The lattice parameter c of HgO (C2/c) is to reach 6.4284 Å within 0.0200 Å. The pressure needed is found by calculations with HSE06+D3 in VASP. Only the settings 0, 1.5, 3, 4.5 and 6 GPa are available for runs.

First run at 0 GPa gives 6.7812 Å. The value so far is too high. Since pressure usually shortens the lattice parameters, the next setting is 1.5 GPa, which gives 6.6257 Å. A straight line through the last two runs reaches the target at about 3.4 GPa. The nearest available setting, 3 GPa, gives 6.5186 Å. A straight line through the last two results points to about 4.3 GPa. The nearest setting, 4.5 GPa, gives 6.4330 Å. That matches 6.4284 Å within tolerance, and the search stops here, after four runs.

All runs, in the order made:

| pressure (GPa) | c (Å) |
|---|---|
| 0 | 6.7812 |
| 1.5 | 6.6257 |
| 3 | 6.5186 |
| 4.5 | 6.4330 |